# Reaching a target volume per atom in ScNbO4 (Cmmm) by varying the strain along [100] under uniaxial stress

The question: at which strain along [100] under uniaxial stress does the volume per atom of ScNbO4 (Cmmm) reach 11.64 Å³, within 0.01 Å³? Calculations with PBEsol in VASP 6.6.1 answer it. Only the settings -1.6, -0.8, 0, +0.8 and +1.6 % are open to us.

The starting point is 0 %. There the value is 11.77 Å³. So far the value is too high. We know that stretching a crystal usually gives it more volume. The search therefore moves to -1.6 %. The result is 11.64 Å³. This falls within the tolerance. No further runs are needed.